The aim here is to find the pressure for which Co2PCl (R3m) has a lattice parameter a of 3.410 Å, within 0.002 Å, using rev-vdW-DF2 calculations in VASP. Runs are limited to 0, 1, 2 and 4 GPa, and no intermediate settings are available.

A first calculation is made at 0 GPa and gives 3.422 Å. Physically, pressure usually shortens the lattice parameters. As the value so far is too high, the next run was made with 2 GPa, which yields 3.399 Å. The last two results define a straight line that meets the target at about 1.0 GPa. At 1 GPa, the nearest setting available, the value is 3.410 Å. The deviation from the target is now within the tolerance. In all, three runs were made.